## Finding the biaxial strain in the (11-20) plane at which Lu2ScIn9 (P-3m1) reaches a target density

In this protocol the biaxial strain in the (11-20) plane is varied until the density of Lu2ScIn9 (P-3m1), calculated with PBE in VASP 6.6.1, matches 8.370 g/cm³ within 0.010 g/cm³. Runs are available at -2.4, -1.6, -0.8 and 0 % and at no other setting.

At 0 %, the starting point of the search, the result is 8.169 g/cm³. As the current result is too low and stretching a crystal usually lowers its density, the search continues on the side this indicates, with -1.6 %. That run gives 8.315 g/cm³.

Fitting a straight line to the last two results suggests a setting of about -2.20 %. The run at -2.4 %, which is closest to this estimate, gives 8.365 g/cm³. Since this falls inside the tolerance, the search ends, after three runs in total.